# Finding the biaxial strain in the (001) plane that gives Zn2SnO4 (Pbam) the right minimum direct gap

The aim here is to find the biaxial strain in the (001) plane at which the minimum direct gap of Zn2SnO4 (Pbam) reaches 2.16 eV, within 0.01 eV. Calculations with LAK in VASP 6.6.1 provide the answer. Before these calculations, the crystal structures had been relaxed with a different method, r2SCAN. Runs are available at -0.5, 0, +0.5 and +1 % and at no other settings.

Starting at 0 %, the calculation returns 2.29 eV. Since the value is too high and the direction is not yet known, a second run is made at -0.5 %. It yields 2.31 eV.

Since the last step led in the wrong direction, the next calculation goes to the opposite side, at +0.5 %, and yields 2.22 eV. Fitting a straight line to the last two points puts the target near +1.17 %. At +1 %, the nearest setting available, the result is 2.16 eV. With that, the target of 2.16 eV is met within the tolerance, and four runs turned out to be enough.